At which share of Zr replaced by Hf does the density of states near the Fermi level of Zr3O (R-3c) come to 0.457 states/eV per atom, within 0.007 states/eV per atom? To answer this, r2SCAN calculations are run in GPAW 26.7.0 at several settings. The set of settings for which runs can be carried out is fixed to 0, 33.3, 50, 83.3 and 100 %.

The first run, at 100 %, gives 0.393 states/eV per atom.

The first run used the setting at one end of the available range, and its result was too low. Only settings on one side of it remain, so the next run uses 83.3 %, which gives 0.414 states/eV per atom.

A linear estimate from the last two results places the target near 49 %. The next run is therefore at 50 %, the closest setting available, and it gives 0.459 states/eV per atom.

This result is within the tolerance, so the search ends here.